**Density of TaNbCo3Cu3 (P-6m2) as a function of biaxial strain in the (11-20) plane**

The question considered here is at which biaxial strain in the (11-20) plane the density of TaNbCo3Cu3 (P-6m2) reaches 10.498 g/cm³, to within 0.020 g/cm³. It is answered by calculations with r2SCAN in the unnamed plane-wave code. The available settings are restricted to -1.2, 0, +1.2 and +2.4 %, and no intermediate values can be computed.

A first calculation at 0 % yields 10.790 g/cm³.

The value obtained so far is too high. Since stretching a crystal usually lowers its density, the next run is made at +2.4 %, which gives 10.508 g/cm³. This result agrees with the target of 10.498 g/cm³ within the tolerance, and the search ends after two runs.